Which of 9 crystals that contain sulfur has a Fermi velocity of 3.83 ×10⁵ m/s, within 0.08 ×10⁵ m/s? The Fermi velocity is calculated with LDA in VASP, one candidate at a time.

Candidates, with their mean atomic mass as already known:

```
candidate  structure  mean atomic mass (u)
In2SiS           R3m                    72
ZnS        rock salt                    49
LiFeS2         P-3m1                    32
PtSeS           P3m1                   102
Ru2PS           Pmm2                    66
CuSbS2          P3m1                    62
In2GeS           R3m                    84
ZnHgS2          R-3m                    83
TiS          WC type                    40
```

Earlier results for crystals that contain sulfur show that those with a higher mean atomic mass mostly have a higher Fermi velocity. This guides the choice of candidates.

Run 1: PtSeS, with a Fermi velocity of 4.17 ×10⁵ m/s. Too high. A crystal with a lower mean atomic mass is chosen, In2GeS (84 u), and gives 3.94 ×10⁵ m/s. A straight line through the two latest results gives a mean atomic mass of about 75 u. In2SiS comes nearest with 72 u, and its result is 3.82 ×10⁵ m/s. The crystal meets the criterion, so no further candidate is needed. Total: three runs.